## Search over strain along the line at right angles to a shortest lattice vector under uniaxial stress for the target electron affinity of MgCdCl4 (single layer)

Runs with PBEsol in GPAW 26.7.0 determine at which strain along the line at right angles to a shortest lattice vector under uniaxial stress the electron affinity of MgCdCl4 (single layer) equals 3.56 eV, within 0.01 eV. We can run calculations only at -2, -1, 0, +1 and +2 %.

A first run at 0 % returns 3.58 eV.

This is too high, and one run does not show which way to move, so the second run goes to −1 %. It gives 3.56 eV.

This lies within the tolerance of the target, so the search ends here.